We have 13 crystals that contain magnesium and want one whose electron mean free path at 300 K is 15.97 nm, give or take 0.50 nm. We calculate the electron mean free path at 300 K for one candidate after another with r2SCAN in the unnamed code.

We know the Drude plasma energy of every candidate from earlier calculations. The table shows them.

| candidate | structure | Drude plasma energy (eV) |
|---|---|---|
| LiMg | CsCl type | 7.282 |
| MgScAg2 | Heusler | 5.483 |
| YMg3 | Fm-3m | 4.697 |
| MgAgSn | half-Heusler | 6.739 |
| Lu3MgO | Pm-3m | 3.415 |
| MgAg | CsCl type | 8.615 |
| YMg | CsCl type | 4.171 |
| Sr3MgO | Pm-3m | 3.112 |
| MgAuSn | half-Heusler | 6.747 |
| Y3MgO | Pm-3m | 2.988 |
| MgAu | CsCl type | 8.991 |
| Y3Mg2In | P-3m1 | 2.796 |
| BaMgGa | P4/nmm | 3.252 |

Here the Drude plasma energy helps us. For crystals that contain magnesium, earlier results show that a higher Drude plasma energy mostly means a longer electron mean free path at 300 K, so we pick candidates accordingly.

Our first calculation, for Lu3MgO, gives an electron mean free path at 300 K of 6.32 nm. The result is below the target, so we go for a higher Drude plasma energy. With MgAuSn, at 6.747 eV, we get 16.83 nm. A straight line through the last two results aims at a Drude plasma energy near 6.474 eV. So we run MgAgSn, whose Drude plasma energy of 6.739 eV is the closest left, and get 16.15 nm. This crystal fits 15.97 nm, and the search ends here after three runs.